Pressure required for a target mean nearest-neighbour distance in TiCr3Mo4N8 (P3m1)

For TiCr3Mo4N8 (P3m1), runs with PBEsol in Quantum ESPRESSO 7.5 were used to locate the pressure that gives a mean nearest-neighbour distance of 2.073 Å ± 0.001 Å. Results exist for the settings 0, 2, 4, 6 and 8 GPa only. Intermediate settings were not computed.

Starting at 0 GPa, the value obtained is 2.077 Å. As pressure usually brings the atoms closer together, and the value obtained so far was too high, the search continued with 4 GPa. The result was 2.070 Å.

A linear estimate from the last two results places the target near 2.3 GPa. The closest setting, 2 GPa, gives 2.073 Å. This value lies within the tolerance of the target, and the search stops after three runs.